## Biaxial strain in the (0001) plane and the in-plane stress of ZnSiN2 (R3m)

The task for ZnSiN2 (R3m) is to find the biaxial strain in the (0001) plane that brings its in-plane stress to 9.617 GPa, within 1.000 GPa, using LDA calculations in SIESTA. Of all possible settings, only -2.4, -1.2, +1.2 and +2.4 % can be used in a run.

A first run is made at -1.2 % and gives -5.315 GPa. Current result is too low, and more stretching needs more tensile stress. That points to +1.2 %, which comes out at 5.006 GPa. Fitting a straight line to the last pair of runs points to about +2.3 %. At +2.4 %, the nearest setting on offer, the result is 9.600 GPa. That is within tolerance, so the search stops here.